I look for the biaxial strain in the (0001) plane that gives ZnBeTeSe (P3m1) a minimum direct gap of 1.259 eV, within 0.007 eV. Method: PBE, run in Quantum ESPRESSO 7.5. The available settings are -1.5, -0.75, 0, +0.75 and +1.5 %, and nothing in between.

I start at 0 %. It gives 1.296 eV. Too high, direction unknown. I try +0.75 % and get 1.256 eV. This is close enough to 1.259 eV. The search ends after two runs. If interpolated between runs, 1.259 eV falls at about +0.694 %.